Which of 11 films with (001) faces has an electron affinity of 2.34 eV, to within 0.10 eV? To answer this, the electron affinity is calculated candidate by candidate with PBE0@PBE, using GPAW 26.7.0. The structures used here were not relaxed in the present calculations but had previously been relaxed with PBEsol.

The following table lists the band gap of each candidate, as known from earlier calculations.

| candidate | crystal structure | film | band gap (eV) |
|---|---|---|---|
| LiAlO2(001) | P4_12_12 | 4.7 Å | 5.87 |
| GeO2(001) | P4_12_12 | 9.0 Å | 4.81 |
| Si3Ge(001) | P2/m | 13.4 Å, H-capped | 1.97 |
| Ba2PbO4(001) | I4/mmm | 19.9 Å | 3.14 |
| ZrO2(001) | P2_1/c | 7.8 Å | 6.55 |
| Hg2P3Cl(001) | C2/c | 11.2 Å | 1.12 |
| KAgSiO3(001) | C2/c | 5.0 Å | 4.83 |
| LaNbO4(001) | I4_1/a | 11.5 Å | 6.67 |
| Zr3Se2O4(001) | – | 8 Å, Se at the surface | 2.57 |
| CsBSe3(001) | P2_1/c | 11.8 Å | 3.31 |
| SnO2(001) | – | 8 Å, Sn at the surface | 2.87 |

In earlier results for films with (001) faces, those with a larger band gap have mostly shown a smaller electron affinity, and the selection of candidates relies on this.

As the first candidate we take ZrO2(001). Its electron affinity comes out at 2.20 eV. Since the result lies below the target, we turn to a crystal with a smaller band gap, namely LiAlO2(001) at 5.87 eV. It gives 1.88 eV. Contrary to the guiding rule, LiAlO2(001) moved the result away from the target, indicating that more than the band gap is involved. We continue with the remaining candidates. Since the result lies below the target, we turn to a crystal with a smaller band gap, namely KAgSiO3(001) at 4.83 eV. It gives 1.15 eV. The result for KAgSiO3(001) moved away from the target, contrary to the rule of thumb, so the band gap is evidently not the only factor. The search continues nonetheless. To raise the value toward the target, a crystal with a smaller band gap is chosen next: CsBSe3(001), at 3.31 eV, which gives 2.33 eV. This lies within the tolerance around the target of 2.34 eV, so this crystal is the one sought, found after four runs.